This search covers 11 crystals that contain germanium. The target mean nearest-neighbour distance is 2.3041 Å, within 0.0200 Å. Candidates are calculated one after the other with PET-OMAD-S in UPET. The candidates, with their known mean atomic mass:

| candidate | mean atomic mass (u) |
|---|---|
| Si4GeSn (I-4m2) | 50.61 |
| AlCuGe (half-Heusler) | 54.39 |
| ScTaGe2Pb2 (C2) | 130.93 |
| TaWGe2 (R-3m) | 127.51 |
| TiPdGe (P4/nmm) | 75.64 |
| GeC (rock salt) | 42.32 |
| TaGe (zinc blende) | 126.79 |
| Be2Ge (antifluorite) | 30.22 |
| WMoSi2Ge2 (Amm2) | 80.20 |
| Ge3SnSe4 (C2/m) | 81.56 |
| Cu3AuGe4 (P2/m) | 84.77 |

The choice uses a trend seen before in crystals that contain germanium. Crystals of this kind with a higher mean atomic mass mostly have a larger mean nearest-neighbour distance.

1. The search starts with WMoSi2Ge2. Result: 2.6227 Å.
2. This is too high. The next choice is Be2Ge, whose mean atomic mass is lower, at 30.22 u. It gives 2.3144 Å.

This is the crystal we were looking for. No further candidate is needed.